Among 11 crystals of three elements, one is sought whose band gap is 1.1 eV within 0.2 eV. Calculations with mBJ in VASP are run on one candidate after another. The geometries used here had been relaxed with r2SCAN first.

The candidates and their known mean atomic mass are as follows.

```
candidate,structure,mean atomic mass (u)
ZrNiO3,R3c,39.58
LaSc3O6,Imm2,36.98
Sr2SnO4,I4/mmm,51.14
GeSnTe2,C2/m,111.63
InAsO4,Cmmm,42.29
Al5Ga3As8,Cm,58.97
Cu3PSe4,Pmn2_1,67.19
Ga2In3Sb5,Cm,109.27
SrCa2Te3,P-3m1,91.76
InB5N6,Cm,21.08
YAl2N3,C2/c,30.82
```

Among crystals of three elements, a higher mean atomic mass has mostly gone with a smaller band gap in earlier results. That guides the choice here.

First up is ZrNiO3, with a band gap of 4.3 eV. That is too high, so next is a crystal with a higher mean atomic mass. This is GeSnTe2, at 111.63 u, and it gives 0.3 eV. Drawing a straight line through the last two results, the target should lie near a mean atomic mass of 97.22 u. The closest remaining candidate is SrCa2Te3 (91.76 u), which gave 2.2 eV. The linear estimate is a mean atomic mass of about 103.26 u. Ga2In3Sb5, whose mean atomic mass is 109.27 u, comes nearest and gives 0.4 eV. The window for the mean atomic mass is 91.76 u to 109.27 u, based on the results so far and the rule guiding the search. Checked against the untried candidates, it comes up empty. The nearest value we found was 0.4 eV, for Ga2In3Sb5. The search ends without a match.